Adjustment of the lattice parameter a of AlGa3Sb4 (Amm2) by variation of share of Sb replaced by As

This section determines the share of Sb replaced by As required for AlGa3Sb4 (Amm2) to reach a lattice parameter a of 4.101 Å within 0.020 Å. All runs were performed in VASP at the r2SCAN level. Of all conceivable settings, runs are possible only at 0, 25, 50, 75 and 100 %.

The first run, at 0 %, gave 4.349 Å. A value that was too high was obtained with the first run, which used an extreme setting. Settings on one side only are left to be tried. 50 % was run next and yielded 4.181 Å. Joining the last two results by a straight line puts the target at roughly 74 %. At 75 %, the nearest available setting, the result was 4.103 Å. The required value of 4.101 Å is reproduced within the tolerance. No further settings were tried.

For reference, the runs described above are tabulated below in order of execution.

```
share replaced (%)  a (Å)
0                   4.349
50                  4.181
75                  4.103
```